In this example, runs with PBEsol in the unnamed plane-wave code are made at different settings of pressure until the volume per atom of InSe (P6_3/mmc) lies within 0.30 Å³ of 28.37 Å³. Only the settings -1, 0, 0.3 and 10 GPa can be computed.

At 10 GPa, the starting point, the result is 23.13 Å³. So far the value is too low. It is known that pressure lowers the volume per atom. The search therefore moves to 0.3 GPa, with the result 27.35 Å³. From a linear estimate based on the last two runs, the target should be reached at roughly −2.04 GPa. The nearest available setting is −1 GPa, so the next run is made there. It gives 28.56 Å³. This is within the tolerance, so the search ends.